The question considered is which thickness of a film with (11-20) faces brings the surface energy of AlNiCu2 (P3m1) to 1.559 J/m², with a tolerance of 0.006 J/m². It is answered by PBE calculations in VASP 6.6.1. Calculations are available only at the following settings: 4, 5.3, 6.7 and 8 Å.

Starting at 5.3 Å, the value obtained is 1.455 J/m². The result lies below the target. To establish the direction, a second calculation is performed at 4 Å, which yields 1.555 J/m². The result is close enough to 1.559 J/m², so no further runs are needed. The search took two runs.